# Finding the share of Bi replaced by Si that gives LuBi (rock salt) a chosen density of states near the Fermi level

Our question: at what share of Bi replaced by Si does the density of states near the Fermi level of LuBi (rock salt) reach 0.179 states/eV per atom, within 0.004 states/eV per atom? We answer it with PBEsol calculations in SIESTA. A note on structures. These were relaxed with r2SCAN before the calculations here. The answer must come from the settings we can actually run. Those are 0, 6.25, 12.5 and 25 %, and only those.

We start at 0 %. The result is 0.170 states/eV per atom. The first run sat at the edge of the available settings. Its result was too low, so every remaining candidate lies on one side. We try 6.25 % and get 0.181 states/eV per atom. That is within the tolerance, so the search ends.